Tuning the in-plane stress of Sr3ZrHf2O9 (P4/mmm) through the biaxial strain in the (001) plane

The aim is to find the biaxial strain in the (001) plane that brings the in-plane stress of Sr3ZrHf2O9 (P4/mmm) to -14.0 GPa within 1.0 GPa. We calculate this with PBEsol in VASP. We compute this quantity only at -3, -1.5, +1.5 and +3 %.

The search begins at -1.5 %, which yields -6.7 GPa. Because more stretching needs more tensile stress and the present value is too high, we choose -3 % as the next setting. It gives -14.6 GPa. The result meets the tolerance, and no further runs are needed. The runs, interpolated, reach precisely -14.0 GPa at approximately -2.89 %.